Screening crystals that contain silicon for a target effective electron mass

The aim is to find, among 10 crystals that contain silicon, one with an effective electron mass of 0.24 mₑ within 0.01 mₑ. Candidates are calculated one by one using PBE in CP2K. These calculations start from structures that had already been relaxed with r2SCAN. The minimum direct gap of each candidate is known from earlier calculations and is listed below.

| candidate | structure | minimum direct gap (eV) |
|---|---|---|
| HfSiGe2Sn4O16 | Fmmm | 1.3 |
| Y2ZrSiO7 | Cm | 4.9 |
| HfSi3O8 | Fmm2 | 5.2 |
| Zn2SiGeN4 | P2_1 | 2.8 |
| HfSiSn2O8 | Pmmm | 1.6 |
| Y2SiGeO7 | Cm | 4.6 |
| SnSiO4 | P2_1/c | 2.0 |
| Zn4SiGeO8 | P3m1 | 1.9 |
| MgSiO3 | Cm | 1.5 |
| Mg2SiO4 | Pnma | 4.9 |

The choice of candidate is guided by earlier results for crystals that contain silicon: in these, the minimum direct gap and effective electron mass mostly rise together, so a larger minimum direct gap points to a larger effective electron mass.

1. The calculation for Mg2SiO4, the first candidate, yields an effective electron mass of 0.41 mₑ.
2. The result lies above the target. We therefore move to a smaller minimum direct gap and try Zn2SiGeN4 (2.8 eV), which gives 0.27 mₑ.
3. Linear estimate for the minimum direct gap at the target: about 2.3 eV. Nearest remaining candidate: SnSiO4, at 2.0 eV, giving 0.24 mₑ.

With this result inside the tolerance, the crystal sought has been found.